The aim is to find the pressure at which the mean nearest-neighbour distance of InCuAg2 (P3m1) reaches 2.73 Å, within 0.01 Å. Calculations with WC in SIESTA are used. Only the settings 0, 4, 8, 12 and 16 GPa are accessible to the calculations.

Starting at 0 GPa, the result is 2.76 Å. The result so far is too high. The search continues on the side indicated by the fact that pressure usually brings the atoms closer together, with 4 GPa giving 2.73 Å. This satisfies the target within tolerance, and the search ends.